Tuning the minimum optical phonon frequency of ZrVN2 (P-3m1) by changing the biaxial strain in the (0001) plane

Here we want to know what biaxial strain in the (0001) plane brings the minimum optical phonon frequency of ZrVN2 (P-3m1) to 195 cm⁻¹, within a tolerance of 1 cm⁻¹. Each step is a calculation with PBEsol using the unnamed code. You cannot pick any value you like here. Runs are possible at -4.5, -3, -1.5 and 0 %, and at no other settings.

Our first try is at 0 %, and it gives 184 cm⁻¹.

At this point the search has one direction open: the first run used an end setting and its value was too low. So -1.5 % is next, and it gives 190 cm⁻¹.

Next, we draw a straight line through the last two points. It meets the target near -2.8 %, so we run at -3 %, the closest setting, and get 195 cm⁻¹.

Here the result matches the target of 195 cm⁻¹ within the tolerance, and the search ends.

Below, each run from the steps above appears once, in the same order as in the text.

```json
[
  {"strain (%)": 0, "min. optical phonon at Γ (cm⁻¹)": 184},
  {"strain (%)": -1.5, "min. optical phonon at Γ (cm⁻¹)": 190},
  {"strain (%)": -3, "min. optical phonon at Γ (cm⁻¹)": 195}
]
```